# Finding the strain along [0001] under uniaxial stress that gives ZnS (wurtzite) a target maximum zone-centre phonon frequency without LO shift

The target is a maximum zone-centre phonon frequency without LO shift of 333 cm⁻¹ for ZnS (wurtzite), within 1 cm⁻¹. We calculate with PET-OMat-S+D3(BJ) in UPET to locate the strain along [0001] under uniaxial stress that gives it. Runs are available at 0, +0.75, +1.5 and +2.25 % and at no other setting.

The first run, at 0 %, gives 336 cm⁻¹.

With the first run at an end setting already too high, the search continues in the one direction left open. It tries +1.5 % and obtains 329 cm⁻¹.

A straight line through the two latest points meets the target near +0.64 %. At +0.75 %, the closest available setting, we obtain 333 cm⁻¹.

This falls inside the tolerance, and no further run is needed.